Among 9 crystals that contain antimony, we look for one whose bulk modulus is 53.38 GPa, allowing 0.70 GPa. Each candidate's bulk modulus is calculated in turn using PET-MAD-S 1.6 in UPET 0.3.1. Earlier calculations provide the volume per atom for each of the candidates, which we collect in the table below.

| candidate | structure | volume per atom (Å³) |
|---|---|---|
| Al5SbAs3P | R3m | 23.649 |
| Zn2Ge2SbAsP2 | P1 | 22.504 |
| Al3GaSbAs3 | R3m | 24.459 |
| Ga2In2Sb3P | R3m | 29.776 |
| Ga3In3Sb2As4 | Cm | 27.613 |
| Al2SbAs | Pmn2_1 | 26.066 |
| NaIn3Sb2Te2 | P-4m2 | 36.691 |
| Al2In4SbAs3P2 | P1 | 26.487 |
| In8SbAsP6 | Cm | 27.065 |

For crystals that contain antimony, earlier results indicate that the volume per atom and the bulk modulus mostly move in opposite directions, with a larger volume per atom going with a lower bulk modulus. We let this guide the search.

1. For the first candidate, Al2In4SbAs3P2, the calculation gives 60.22 GPa.
2. The value is too high. A larger volume per atom should help, so we take Ga2In2Sb3P, whose volume per atom is 29.776 Å³, and obtain 47.34 GPa.
3. A linear estimate based on the last two results gives a volume per atom of about 28.234 Å³, and Ga3In3Sb2As4, with 27.613 Å³, is closest among the remaining candidates. Its result is 52.91 GPa.

We have therefore found the crystal in question and can stop here.